Runs with HSE06@PBE in GPAW search for the pressure that brings the minimum direct gap of AlP (wurtzite) to 3.27 eV, within 0.01 eV. All crystals were relaxed with PBEsol first. The available settings are 0, 1, 2, 3 and 4 GPa, and nothing in between can be run.

At 2 GPa, the first result is 3.31 eV.

Above target. A second run at 3 GPa is needed to see the direction, and it gives 3.35 eV.

By a linear estimate, the target lies near 1.0 GPa. The next run uses the nearest setting, 1 GPa, and returns 3.27 eV.

Close enough to 3.27 eV. The search stops after three runs.